The task is to find the strain along [001] under uniaxial stress at which In2O3 (C2/m) has a mean nearest-neighbour distance of 2.0945 Å, within 0.0004 Å. I use PBEsol in VASP 6.6.1 for the calculations. I can only run the calculations at -1, -0.5, 0, +0.5 and +1 %, so the answer must be picked from these settings.

My first run, at 0 %, gives 2.0900 Å. The current result is too low. I use the fact that stretching a crystal usually moves its atoms apart to choose the side, and run +0.5 %. The result is 2.0921 Å.

The linear estimate from the last two runs is about +1.07 %. I use +1 %, the nearest available setting, which gives 2.0942 Å. This meets the target of 2.0945 Å within the tolerance, and the search stops.